### Candidate search for a specified Fermi velocity among crystals of space group P4/mmm that contain palladium

Calculations with LDA in Quantum ESPRESSO were run on one candidate at a time to find which of 8 crystals of space group P4/mmm that contain palladium had a Fermi velocity of 5.4 ×10⁵ m/s, within 0.1 ×10⁵ m/s. Earlier calculations had already given mean nearest-neighbour distance for every candidate. These values are listed below.

| candidate | mean nearest-neighbour distance (Å) |
|---|---|
| TaPd | 2.76 |
| CoPd | 2.59 |
| NiPd | 2.56 |
| CdPdO2 | 2.12 |
| HgPd | 2.81 |
| MnPd | 2.63 |
| BaPdO2 | 2.20 |
| FePd | 2.62 |

Candidates were picked using a trend seen in earlier results for crystals of space group P4/mmm that contain palladium, where those with a larger mean nearest-neighbour distance mostly showed a higher Fermi velocity. For the first candidate, NiPd, the calculated Fermi velocity was 2.8 ×10⁵ m/s. Since the last result fell short of the target, HgPd was tried next, as its mean nearest-neighbour distance of 2.81 Å was larger. It gave 9.9 ×10⁵ m/s. A straight line through the last two results gave about 2.65 Å for the mean nearest-neighbour distance at the target. The candidate left closest to this was MnPd, at 2.63 Å, and it gave 4.5 ×10⁵ m/s. To bring the value up toward the target, TaPd was taken next for its larger mean nearest-neighbour distance of 2.76 Å. The result was 5.4 ×10⁵ m/s. The tolerance was met with this crystal, and the search ended.